## Identification of a crystal with a specified elastic constant C13 among crystals that contain antimony

An elastic constant C13 of 53 GPa, within 1 GPa, is the target of this search among 8 crystals that contain antimony. For each candidate, the elastic constant C13 is obtained from a separate r2SCAN calculation in GPAW. Below, each candidate is listed with its mean nearest-neighbour distance from earlier calculations.

<table>
<tr><th>candidate</th><th>structure</th><th>mean nearest-neighbour distance (Å)</th></tr>
<tr><td>AlGa2SbAs2</td><td>P3m1</td><td>2.49</td></tr>
<tr><td>Ga2InSb2P</td><td>I-4m2</td><td>2.58</td></tr>
<tr><td>Al2SbAs</td><td>P3m1</td><td>2.53</td></tr>
<tr><td>AlGaInSb3</td><td>P3m1</td><td>2.68</td></tr>
<tr><td>ZnAlSbSe</td><td>R3m</td><td>2.51</td></tr>
<tr><td>AlSb</td><td>wurtzite</td><td>2.67</td></tr>
<tr><td>AlGa2SbP2</td><td>P3m1</td><td>2.42</td></tr>
<tr><td>Ga3SbP2</td><td>I-4m2</td><td>2.44</td></tr>
</table>

In earlier results for crystals that contain antimony, the elastic constant C13 is mostly lower when the mean nearest-neighbour distance is larger. The selection of candidates is based on this.

The calculation of AlGaInSb3 is carried out first and gives 26 GPa.

A smaller mean nearest-neighbour distance is sought in the next candidate because the last result lies below the target. This leads to Ga3SbP2, with 2.44 Å, which gives 53 GPa.

The target is thereby met within the tolerance, and this crystal is taken as the one looked for.